Task: find the share of Ni replaced by Pd at which the volume per atom of Cs2Ni3Se4 (Fmmm) reaches 31.1 Å³, within 0.1 Å³. Each run calculates the volume per atom with PBE in VASP 6.6.1. Only the settings 0, 33.3, 66.7 and 100 % are available for runs.

At 0 %, the first calculation gives 28.5 Å³. The first run was made at an end of the range, and its value falls short of the target. This leaves settings on one side only, and 33.3 %, run next, gives 29.4 Å³. The linear estimate from the last two runs is about 96 %. The next run uses the nearest available setting, 100 %, and gives 31.1 Å³. This meets the target 31.1 Å³ within the tolerance. The search ends here, after three runs.

All runs from the steps above are collected here in the order of execution.

\begin{tabular}{lr}
\hline
share replaced (\%) & volume per atom (Å³) \\
\hline
0 & 28.5 \\
33.3 & 29.4 \\
100 & 31.1 \\
\hline
\end{tabular}